At which strain along [001] under uniaxial stress does Ni2Pt2Si3Ge (Pm) have a mean nearest-neighbour distance of 2.3794 Å, within 0.0005 Å? The calculations below, done with PBE in VASP 6.6.1, answer this. Runs are possible only at 0, +1.2, +2.4 and +3.6 %.

The first setting is 0 %. The result is 2.3694 Å.

The value so far is too low. Since stretching a crystal usually moves its atoms apart, the next run was +2.4 %, which gave 2.3764 Å.

From a straight line through the last two points, the target falls at about +3.4 %. At +3.6 %, the nearest setting, the result is 2.3797 Å.

This lies within the tolerance of the target, which ends the search.